### Biaxial strain in the (11-20) plane as a control on the mean nearest-neighbour distance of Al3SbAs2 (P3m1)

This section traces a search for the biaxial strain in the (11-20) plane at which the mean nearest-neighbour distance of Al3SbAs2 (P3m1) equals 2.4777 Å, within 0.0030 Å, based on PBE+D3 calculations performed in GPAW 26.7.0. Calculations are available only at the following settings: -4.5, -3, -1.5 and 0 %.

At 0 %, the initial run returns 2.5012 Å. The current value is too high, and the physics offers a clear guide here: stretching a crystal usually moves its atoms apart. Following this, the search turns to -3 %, where the value is 2.4570 Å. The last two runs, joined by a straight line, point to roughly -1.6 %. At -1.5 %, the closest setting available, the value is 2.4779 Å. That result is close enough to the target, so no further runs are needed. In total the search took three runs.

Taken together, the runs described above are shown in the table that follows, in the order they were completed.

```
strain (%),mean nearest-neighbour distance (Å)
0,2.5012
-3,2.4570
-1.5,2.4779
```